We ask at which thickness of a film with (110) faces the mean nearest-neighbour distance of MgVO3 (Cmcm) reaches 1.73 Å, within 0.01 Å, and answer with PBEsol calculations in the unnamed plane-wave code. Runs are available at 4.7, 9.3, 14 and 18.6 Å and at no other setting.

Our first run uses 9.3 Å and returns 1.78 Å. The result is too high. One point does not fix the direction, so we test 18.6 Å, which yields 1.80 Å.

This step goes in the wrong direction. We switch to 4.7 Å, on the opposite side, and obtain 1.73 Å. This is within the tolerance, so the search ends.